The task is to find the biaxial strain in the (0001) plane that brings the volume per atom of Zn6SeS5 (P3m1) to 19.97 Å³, within 0.04 Å³. Each run is a SevenNet-l3i5 calculation in SevenNet. Only the settings -3, -2, -1 and 0 % are open to us.

The starting point is 0 %. There the value is 20.81 Å³. At this point the value is too high. A known fact helps here: stretching a crystal usually gives it more volume. It points the search toward -2 %. The value for -2 % is 20.26 Å³. The last two runs define a straight line. That line hits the target at roughly -3.1 %. The run at -3 %, the nearest setting, gives 19.98 Å³. The target was 19.97 Å³. This result lies within the tolerance, so we stop after three runs.